The aim is the biaxial strain in the (100) plane at which the density of LuYInNi2 (Amm2) comes to 8.028 g/cm³, within 0.010 g/cm³. The runs use MACE-MPA-0 in MACE. Calculations are available only at 0, +1, +2 and +3 %.

A first calculation at 0 % returns 8.183 g/cm³. So far the result is too high. Because stretching a crystal usually lowers its density, the search moves to +2 %. The result there is 8.034 g/cm³. The value falls within the tolerance, and no further runs are needed.